## The shear modulus of crystals that contain magnesium: looking for a match

We search 15 crystals that contain magnesium for a shear modulus of 70.20 GPa, allowing 3.00 GPa either way. One candidate at a time, the shear modulus is calculated with MACE-MPA-0 in MACE. Here are the values of formation energy for the candidates, known from earlier calculations.

| candidate | formation energy (eV/atom) |
|---|---|
| SrMgTe2 (P4/mmm) | -1.187 |
| MgPb3 (Cu3Au type) | -0.004 |
| Y4MgP4O (P-43m) | -1.431 |
| Y2Mg3P4 (P-43m) | -0.706 |
| MgZrAl2O6 (P4/mmm) | -2.781 |
| LiMg2Sc3In2 (P-4m2) | -0.271 |
| Mg4TeO7 (F-43m) | -2.163 |
| SrMgO2 (P4/mmm) | -2.503 |
| MgIn2SnN4 (Pm) | -0.156 |
| Mg3Sn (P6_3/mmc) | -0.114 |
| Mg2Al2GaInO8 (Pm) | -2.578 |
| MgZnCd2Se4 (Pm) | -0.799 |
| MgZnO2 (R3m) | -2.162 |
| Mg9Zn2CdO12 (C2/m) | -2.439 |
| MgSn2PbO6 (R3) | -1.857 |

For crystals that contain magnesium, earlier results point to an opposite trend: a higher formation energy mostly means a lower shear modulus. That trend guides our choice. Our first calculation is for Mg4TeO7, with a result of 39.74 GPa. Too low. The next candidate should have a lower formation energy, so we pick Mg2Al2GaInO8, with -2.578 eV/atom, and get 68.46 GPa. So this crystal is the one we were searching for, and we can stop here.